Selecting one of the crystals that contain aluminium by bulk modulus

The aim was to find, among 11 crystals that contain aluminium, one whose bulk modulus is 181.74 GPa to within 5.00 GPa. I used PBE in the unnamed plane-wave code and calculated one candidate at a time.

For each candidate, the volume per atom is already known from earlier calculations. I collect these values in the following table.

| candidate | structure | volume per atom (Å³) |
|---|---|---|
| Al2InP3 | Imm2 | 22.528 |
| ScAlIn2N4 | P2/m | 11.537 |
| Al3GaO6 | R-3 | 9.590 |
| Y6AlN7 | C2/m | 14.023 |
| Al6AsP5 | P31m | 21.288 |
| Al5InSbAs3P2 | P1 | 24.439 |
| ZnAlGaSe4 | I-4 | 24.955 |
| Al2GaAs3 | Imm2 | 23.572 |
| Al5Sb2As2P | Cm | 25.364 |
| Al3CuPt | P3m1 | 15.788 |
| Hf2AlCuO6 | R3 | 11.284 |

For crystals that contain aluminium, earlier results indicate that a larger volume per atom mostly goes with a smaller value of bulk modulus, and I chose the candidates with this in mind.

The first candidate is Al5InSbAs3P2, and its bulk modulus comes out as 64.63 GPa.

Too low, so I looked for a smaller volume per atom and took Hf2AlCuO6 (11.284 Å³). The result is 169.00 GPa.

A straight line through the last two results puts the target at a volume per atom of about 9.678 Å³. Of the remaining candidates, Al3GaO6 comes closest (9.590 Å³), and it gives 181.37 GPa.

This crystal meets the target of 181.74 GPa, and I ended the search here.